### Locating a chosen band gap among crystals that contain gallium

Calculations with LDA, carried out in FLEUR MaX-R8.1 for one candidate after another, are used to find which of 12 crystals that contain gallium has a band gap of 3.2 eV within 0.1 eV. Geometries were taken from an earlier relaxation with PBEsol.

Each candidate's mean atomic mass is known beforehand and appears in the table below.

```
candidate     structure  mean atomic mass (u)
Al2GaN3           I-4m2                  27.6
Ti2GaC         P6_3/mmc                  44.4
Ga4As3P            Pmm2                  66.8
Ga3Sb2As           P3m1                  87.9
LuGaO3              R-3                  58.5
GaInSbAs           C2/m                  95.3
ZnGa2O4          spinel                  38.4
GaN         zinc blende                  41.9
BaGa2As2         P2_1/c                  85.3
Ga3Au            I4/mmm                 101.5
GaN            wurtzite                  41.9
Al3GaAs2P2         P3m1                  45.3
```

For crystals that contain gallium, earlier results link a higher mean atomic mass to a smaller band gap in most cases. The choice of the next candidate follows this rule.

The search starts with GaInSbAs. Its band gap is 0.0 eV. Since the value falls short of the target, the search moves to ZnGa2O4, whose mean atomic mass of 38.4 u is lower. Its result is 2.5 eV. With the last value too low, Al2GaN3 is taken next, as its mean atomic mass (27.6 u) is lower. The calculation yields 3.2 eV. With this result inside the tolerance, the search among the crystals stops here.